### Search over biaxial strain in the (100) plane for a target density of TiO2 (Pbcn)

For TiO2 (Pbcn), the biaxial strain in the (100) plane is varied until the density is within 0.01 g/cm³ of 4.35 g/cm³. All runs use rigid-ion Morse in LAMMPS. The permitted settings are -2, -1, 0, +1 and +2 %. No other values can be requested.

Run 1: 0 %, result 4.25 g/cm³.

Value so far: too low. Physically, stretching a crystal usually lowers its density. The search therefore moves to -2 %, with the result 4.35 g/cm³.

That lies within the tolerance, so no further runs are made.